A mean nearest-neighbour distance of 2.38 Å, within 0.02 Å, is sought among 14 crystals that contain copper. The mean nearest-neighbour distance of each candidate is obtained separately from a PBE calculation in Quantum ESPRESSO.

The mean atomic mass of every candidate is already known and is listed below.

| candidate | mean atomic mass (u) |
|---|---|
| AlCu2IN2 (I-4m2) | 51 |
| LiCuH2 (P4/mmm) | 18 |
| KCuF2 (P4/mmm) | 35 |
| ScCuSn2O6 (R3) | 44 |
| CuMo2 (fluorite) | 85 |
| CoCuO2 (P4/mmm) | 39 |
| TiAlCoCu (P4mm) | 49 |
| Cu2PdSn (P-6m2) | 88 |
| CuSe (zinc blende) | 71 |
| NaCuF2 (P4/mmm) | 31 |
| NaTiCuN2 (P-4m2) | 32 |
| AlCuSeO (R3m) | 46 |
| MnCuO2 (P4/mmm) | 38 |
| K2FeCuF6 (P4/mmm) | 31 |

For crystals that contain copper, earlier calculations indicate that where the mean atomic mass is higher, the mean nearest-neighbour distance is mostly larger as well. This trend steers the search.

The calculation for AlCu2IN2, the first candidate, yields a mean nearest-neighbour distance of 2.16 Å.

The value is too low, which points to a higher mean atomic mass. The next choice, CuSe at 71 u, yields 2.38 Å.

The result lies within the allowed deviation from the target, and this crystal ends the search.